Finding the strain along [0001] under uniaxial stress that gives Y2InN3 (P-3m1) a target density

Using LDA in CP2K 2026.2, we looked for the strain along [0001] under uniaxial stress at which the density of Y2InN3 (P-3m1) equals 6.977 g/cm³ to within 0.008 g/cm³. The settings open to us are -2, -1, 0, +1 and +2 %, and no runs are possible in between.

The first run, at 0 %, gives 6.905 g/cm³. Our current value is too low. Physics points the way here: stretching a crystal usually lowers its density. Following that, we moved to −2 % and obtained 6.981 g/cm³. That is close enough to the target of 6.977 g/cm³, and no further runs are needed.